Screening crystals of three elements for a target mean nearest-neighbour distance

The question was which of these 14 crystals of three elements has a mean nearest-neighbour distance of 1.8613 Å, give or take 0.0300 Å. I ran the candidates one by one with LDA in Quantum ESPRESSO.

These are the known mean atomic masses of the candidates:

<table>
<tr><th>candidate</th><th>mean atomic mass (u)</th></tr>
<tr><td>LaOs2Si2 (I4/mmm)</td><td>115</td></tr>
<tr><td>ZrHf2C3 (P-3m1)</td><td>81</td></tr>
<tr><td>Ba3CdO4 (Pm-3m)</td><td>74</td></tr>
<tr><td>Nb3AlCu2 (P4/mmm)</td><td>72</td></tr>
<tr><td>Sr2ClF3 (Pn-3m)</td><td>45</td></tr>
<tr><td>Al4AsN3 (P-43m)</td><td>28</td></tr>
<tr><td>LiBS2 (P3m1)</td><td>20</td></tr>
<tr><td>AlIn3P4 (P-43m)</td><td>62</td></tr>
<tr><td>LiInO2 (P6_3/mmc)</td><td>38</td></tr>
<tr><td>HfTaC2 (R-3m)</td><td>96</td></tr>
<tr><td>ZrTiSi2 (P-6m2)</td><td>49</td></tr>
<tr><td>Ca2RuH6 (Fm-3m)</td><td>21</td></tr>
<tr><td>KCuTe (P6_3/mmc)</td><td>77</td></tr>
<tr><td>Si2Ge3Sn (Imm2)</td><td>65</td></tr>
</table>

The choice follows a trend seen for crystals of three elements: where the mean atomic mass is higher, the mean nearest-neighbour distance is mostly larger too.

The first candidate was HfTaC2. Its mean nearest-neighbour distance came out at 2.2310 Å. That is too high, so I picked a crystal with a lower mean atomic mass: Si2Ge3Sn, at 65 u. It gave 2.4084 Å. The rule of thumb failed for Si2Ge3Sn. Its result moved away from the target, so mean atomic mass doesn't decide everything. The search went on. Since the value exceeds the target, a candidate with a lower mean atomic mass is chosen, namely Ca2RuH6 (21 u). The calculation yields 1.8744 Å. That matches 1.8613 Å within the tolerance. This is the one. It took three runs.